What we set out to find was the biaxial strain in the (001) plane that brought the strain normal to the plane of CeCuAgGe2 (I-4m2) to −0.5 % within 0.1 %, using PBE calculations in GPAW. Only the settings -1, -0.5, +0.5 and +1 % are admissible for the calculations.

Our first try was at −1 %, which came out at 1.0 %. Since a crystal that is stretched in a plane usually gets thinner across it, and our value was too high, we went to +0.5 % next. It came out at −0.5 %. That landed within the tolerance, which ended the search.